The task: find the pressure at which In2Ag2Au (Aea2) has a lattice parameter c of 9.7848 Å, within 0.0200 Å. We calculate with r2SCAN in VASP 6.6.1. We restrict the search to 0, 2, 4 and 8 GPa, since these are the only settings at which a run is possible.

The first run, at 4 GPa, gives 9.5844 Å. The last value is too low, and pressure usually shortens the lattice parameters. So we step to 0 GPa, where the calculation returns 9.7970 Å.

With this value inside the tolerance, the search is complete after two runs. Interpolating between the runs, we would reach exactly 9.7848 Å at about 0.23 GPa.